The question is which of 8 crystals that contain strontium has a band gap of 2.10 eV, within 0.20 eV. I calculate the band gap with LDA in PySCF, one candidate at a time. I relaxed the crystal structures beforehand with PBEsol, a different method from the one behind these values.

For each candidate, the mean atomic mass is already known. The table gives it.

| candidate | structure | mean atomic mass (u) |
|---|---|---|
| SrHF | half-Heusler | 35.9 |
| SrF2 | fluorite | 41.9 |
| Sr3CaSe4 | Pm-3m | 77.4 |
| SrHfO3 | I4/mcm | 62.8 |
| SrPbTe2 | P4/mmm | 137.5 |
| SrCa3Se4 | Pm-3m | 65.5 |
| Sr3Ca | Cu3Au type | 75.7 |
| SrLi2SiO4 | P3_121 | 24.2 |

Among crystals that contain strontium, a higher mean atomic mass mostly goes with a smaller band gap, according to earlier results. That guides which candidate I try. The first candidate is SrPbTe2, with a band gap of 0.81 eV. Too low, so I move to a lower mean atomic mass. Sr3CaSe4 has 77.4 u and comes out at 2.15 eV. This meets the target 2.10 eV within the tolerance, and the search ends with this crystal.